For Cu2ZnSnS4 (I-4), which biaxial strain in the (001) plane gives a mean nearest-neighbour distance of 2.355 Å? Within 0.001 Å is close enough. Calculations with PBE in GPAW will tell. The available settings are 0, +1, +2 and +3 %. No others can be run.

A first calculation at 0 % gives 2.348 Å. The current value is too low. It is known that stretching a crystal usually moves its atoms apart. This points towards +2 %, which gives 2.361 Å. From the last two runs, a linear estimate gives roughly +1.1 %. The closest setting we can use is +1 %. There the value is 2.355 Å. That lies within the tolerance. The search is complete after three runs.